### Screening crystals that contain chlorine for a chosen density

Which of 11 crystals that contain chlorine has a density of 3.558 g/cm³, within 0.080 g/cm³? To answer this, we calculate the density of one candidate after another with PBE+D3(BJ) in VASP.

The known values of the mean atomic mass for the candidates are given in the following table.

```
candidate,mean atomic mass (u)
Mg2Zn2Br3Cl5 (P1),49.7
HfTi3N4Cl4 (Cmm2),43.3
ScAuCl4 (C2/m),64.0
NaInCl4 (P3m1),46.6
LaCl3 (P6_3/m),61.3
Cd3Bi2S2Cl8 (C2/m),73.5
NaSbBr2Cl2 (Pm),62.6
TiCl3 (P-31m),38.6
BeCl2 (CdI2 type),26.6
AlAuNCl (R3m),68.4
MgHgBr2Cl2 (Cm),75.9
```

Earlier results for crystals that contain chlorine show that those with a higher mean atomic mass mostly have a higher density as well. This guides the choice of the next candidate. We begin with TiCl3, for which the calculation gives 2.860 g/cm³. The value lies below the target, which points to a crystal with a higher mean atomic mass. For Mg2Zn2Br3Cl5, with 49.7 u, the result is 3.535 g/cm³. The value is within the tolerance of the target, and this crystal is the one sought.